# Finding a crystal with a chosen shear modulus among crystals that contain tin

Which of 10 crystals that contain tin has a shear modulus of 139.33 GPa, within 5.00 GPa? The shear modulus is calculated with PET-MAD-S 1.6+D3(BJ) in UPET 0.3.1, one candidate at a time. The table below lists the mean nearest-neighbour distance for each candidate, taken from earlier calculations.

| candidate | structure | mean nearest-neighbour distance (Å) |
|---|---|---|
| SnSiO4 | P-42_1m | 1.824 |
| Si6SnC7 | R3m | 1.890 |
| TiSnF8 | Cmmm | 1.873 |
| Sn4Se3S5 | P3m1 | 2.620 |
| MgSnPbBr6 | P312 | 2.765 |
| HfSnSe3S | P3m1 | 2.644 |
| Sn2Se3S | C2/m | 2.637 |
| ZrHfSn2S8 | C2/m | 2.553 |
| Pt2SnSe4S2 | C2 | 2.470 |
| Zn2GeSnS6 | R3 | 2.392 |

We can be guided by a trend seen before in crystals that contain tin: those with a larger mean nearest-neighbour distance mostly have a lower shear modulus.

We start with TiSnF8. The calculation gives 41.77 GPa.

The value falls short, which points to a crystal with a smaller mean nearest-neighbour distance. For SnSiO4 (mean nearest-neighbour distance 1.824 Å) the calculation yields 139.73 GPa.

Since this crystal meets the target, the search is finished after two runs.